### How I found the pressure for a chosen elastic constant C12 in TaC (rock salt)

Here the goal is an elastic constant C12 of 134 GPa for TaC (rock salt), to within 1 GPa, by adjusting the pressure. I did the calculations with PBEsol in Quantum ESPRESSO. I can only run the calculations at 0, 2.5, 5 and 7.5 GPa, so the answer has to come from one of those settings.

I started at 0 GPa and got 130 GPa.

A run at one limit of the range gave a value that is too low. The search can only move inward from there. Next comes 5 GPa, with a result of 137 GPa.

A straight line through the last two runs reaches the target at about 2.9 GPa. The nearest setting I can use is 2.5 GPa, which gives 134 GPa.

Since this is within the tolerance, I ended the search here.